### Selecting from crystals of space group R3m for a required formation energy

The aim is to find which of 9 crystals of space group R3m has a formation energy of -0.45 eV/atom to within 0.08 eV/atom. Candidates are taken one at a time and calculated with PBE in Quantum ESPRESSO.

The candidates and their volume per atom, as known from earlier calculations, are these:

```
candidate   volume per atom (Å³)
Zr2Pt2SiGe                19.543
HfTi3As3C                 16.127
La2CoNi                   25.997
K2Ba3Sr3                  62.568
AlInCdO4                  12.645
HfTi4CN4                  10.177
Ca2ClF3                   17.377
CuSbTe2                   32.653
SiPb3                     37.293
```

Earlier results for crystals of space group R3m show that those with a larger volume per atom mostly also have a higher formation energy. We used this to guide the choice of candidates.

1. Our first candidate, CuSbTe2, gives a formation energy of 0.10 eV/atom.
2. The result is above the target. We therefore pick Zr2Pt2SiGe, whose volume per atom is smaller at 19.543 Å³, and obtain -1.02 eV/atom.
3. A linear estimate from the last two results gives a volume per atom of about 26.215 Å³. The closest remaining candidate is La2CoNi, at 25.997 Å³. It gives -0.18 eV/atom.

It is worth recording how this search ended. The runs completed so far, read alongside the search rule, indicate that the crystal we are looking for should have a volume per atom between 19.543 Å³ and 25.997 Å³. None of the remaining candidates lies in that window, so the search closes without a result. Of the crystals computed, La2CoNi came closest, with -0.18 eV/atom.